The goal is to find which of 15 crystals that contain platinum has a mean nearest-neighbour distance of 2.71 Å, within 0.02 Å. The mean nearest-neighbour distance is calculated with r2SCAN in the unnamed code, one candidate at a time.

The mean atomic mass is already known for every candidate. It is listed in the table below.

```
candidate	mean atomic mass (u)
Sc2PdPtSb2 (P-4m2)	106
SrCaTiPtO6 (I-4)	47
Al3NiCuPt (Amm2)	66
NiPt (P4/mmm)	127
Pt4GeS5 (R-3m)	101
Ti4Ni3PtGe4 (P-43m)	71
Pt7Sb (Fm-3m)	186
PtRu (WC type)	148
Al6Ni3PtRu2 (P4/mmm)	61
NiPtSiGe (Pmn2_1)	89
TiPtSiGe (Pmn2_1)	86
PdPt5Si5Ge (Pm)	108
TiCu4Pt (F-43m)	83
TiNbPtRu (P4mm)	109
PtPb2 (fluorite)	203
```

Among crystals that contain platinum, a higher mean atomic mass mostly goes with a larger mean nearest-neighbour distance. This is known from earlier results. It helps us choose the next candidate.

I started with Al6Ni3PtRu2. The calculation gives 2.53 Å.

The value lies below the target. A crystal with a higher mean atomic mass is therefore next. This is Pt4GeS5, at 101 u. The result is 2.51 Å.

With Pt4GeS5, the search moved in the wrong direction. This goes against the rule of thumb. Other things besides the mean atomic mass must matter. The next step follows. Since the value is too low, the search moves to a higher mean atomic mass. The next candidate is PtRu, with 148 u. It gives 2.71 Å.

The target of 2.71 Å is met within the tolerance. The search over crystals took three runs.